**Finding the share of P replaced by As that gives MgP4 (P2_1/c) its target refractive index at 589 nm**

At which share of P replaced by As does the refractive index at 589 nm of MgP4 (P2_1/c) hit 3.53, within 0.05? We find out by running r2SCAN (shifted to the evGW0@r2SCAN gap) calculations in VASP. The choice is restricted to the settings we can actually run, which are 0, 12.5, 50, 75 and 100 %.

Our first run is at 75 %. It comes out at 3.79. That is too high, and one run does not show which way to move, so the second run goes at 100 %. It gives 3.91. The straight line through the two most recent runs hits the target around 21 %. At 12.5 %, the nearest available setting, we get 3.37. A linear estimate from the last two points puts the target near 38 %, so we run the closest setting, 50 %, and get 3.62. No setting hits the target. The target of 3.53 falls between the results for 12.5 % and 50 %, but neither lands within the tolerance. The closest is 50 %, at 3.62. A straight line between the two puts the target at roughly 36 %.